Our question is simple to state: what biaxial strain in the (0001) plane brings the in-plane stress of ScGe2SbTe5 (P3m1) to 1.6 GPa, to within 0.2 GPa? Calculations with rev-vdW-DF2 in Quantum ESPRESSO will tell us. Runs are available at -2, -1, +1 and +2 % and at no other settings.

The first run, at −2 %, gives −1.8 GPa. A value that is too low can be corrected with some basic physics: more stretching needs more tensile stress. So we move to −1 %. This gives −0.9 GPa.

A linear estimate from the last two runs points to about +1.8 %. The nearest setting available is +2 %, and there the result is 1.5 GPa. This lies within the tolerance, so we are done.